## Finding a target shear modulus among crystals that contain hafnium

We search 10 crystals that contain hafnium for a shear modulus of 48.9 GPa within 0.9 GPa, running CHGNet 0.3.0 in the chgnet package for one candidate after another. Earlier calculations give the following values of volume per atom for the candidates.

| candidate | structure | volume per atom (Å³) |
|---|---|---|
| HfTiNi2O6 | R3 | 10.9 |
| Hf3WO8 | P1 | 11.9 |
| HfV3O8 | P2/m | 10.9 |
| ZrHfMo2O8 | C222 | 14.1 |
| HfGeO4 | R-3m | 10.2 |
| Hf2SiPbO8 | P2 | 11.6 |
| Ba2HfO4 | I4/mmm | 17.2 |
| ZrHfGe2O8 | C222 | 12.8 |
| NaHf2FeO6 | Amm2 | 14.0 |
| HfNiO3 | R-3 | 11.5 |

In earlier results for crystals that contain hafnium, the shear modulus is mostly lower where the volume per atom is larger. The search relies on this within these crystals. The search begins with HfGeO4, whose shear modulus is 58.6 GPa. That is too high, so a crystal with a larger volume per atom comes next: Hf3WO8, with a volume per atom of 11.9 Å³. It gives 52.6 GPa. A linear estimate from the last two results points to a volume per atom near 12.9 Å³. The closest remaining candidate is ZrHfGe2O8, at 12.8 Å³, with a result of 41.2 GPa. The search ends here without a match. The results so far and the search rule put the wanted crystal at a volume per atom between 11.9 Å³ and 12.8 Å³, but none of the untried candidates falls in that range. The closest result was that of Hf3WO8, at 52.6 GPa.